At which biaxial strain in its plane does the maximum zone-centre phonon frequency without LO shift of InSe (single layer) come to 227 cm⁻¹, give or take 1 cm⁻¹? We answer this with LDA runs in GPAW. The available settings are limited to 0, +1, +2 and +3 %, and the answer must be sought among these.

First run at +1 %: 232 cm⁻¹. Too high so far. To see which direction helps, a second run at +2 %: 227 cm⁻¹. That matches 227 cm⁻¹ within the tolerance. Search finished.